# Searching crystals that contain molybdenum for a given formation energy

Target: formation energy equal to -0.508 eV/atom within 0.050 eV/atom, among 10 crystals that contain molybdenum. Method MACE-MPA-0, code MACE 0.3.16, one candidate per run.

The mean nearest-neighbour distance of each candidate is known from earlier calculations:

| candidate | structure | mean nearest-neighbour distance (Å) |
|---|---|---|
| TiAl4Mo | P2/c | 2.69 |
| V3Al2MoN2 | P3m1 | 2.19 |
| TiMo3C3N | P3m1 | 2.17 |
| NiMo3 | P2/m | 2.63 |
| RhIrMo6 | Pm-3 | 2.55 |
| WMo3 | R-3m | 2.73 |
| MoSi2 | P6_222 | 2.54 |
| Zr2HfMoN4 | Cm | 2.25 |
| Hf2Ti2MoN5 | Imm2 | 2.16 |
| MnNi2Mo | Pmmm | 2.52 |

Among crystals that contain molybdenum, a larger mean nearest-neighbour distance has mostly gone with a higher formation energy in earlier results, so the search uses that.

The calculated formation energy of WMo3, the first candidate, is 0.001 eV/atom. Too high, so next a crystal with a smaller mean nearest-neighbour distance: MoSi2 (2.54 Å), which gives -0.480 eV/atom. This crystal meets the target within the tolerance. Total: two runs.